### Which pressure gives GaInSbCl (P3m1) the volume per atom we want?

Using rev-vdW-DF2 in VASP, I look for the pressure at which the volume per atom of GaInSbCl (P3m1) equals 25.0 Å³, within 0.3 Å³. Keep in mind that the calculations cover just 0, 1, 2 and 3 GPa. Values in between were not computed.

Starting at 0 GPa, I obtain 30.0 Å³. The current result is too high. I use the fact that pressure lowers the volume per atom to choose the side, and run 2 GPa. The result is 24.9 Å³.

That is within the tolerance, which ends the search. Between the runs, an interpolation puts the exact value of 25.0 Å³ at about 1.96 GPa.